At what strain along [010] under uniaxial stress does the uniaxial stress of GeSnO4 (Cmmm) reach −12.1 GPa, to within 1.0 GPa? We answer this with calculations using SevenNet-l3i5 in SevenNet 0.13.0. Runs are available only at -3, -1.5, +1.5 and +3 %, and no intermediate settings may be used.

At −1.5 %, the starting point, the result is −5.6 GPa.

So far the value is too high. Since more stretching needs more tensile stress, the next setting should lie on the side that corrects this, and we therefore try −3 %, which gives −11.9 GPa.

This falls within the tolerance, and with it the search ends after two runs in all.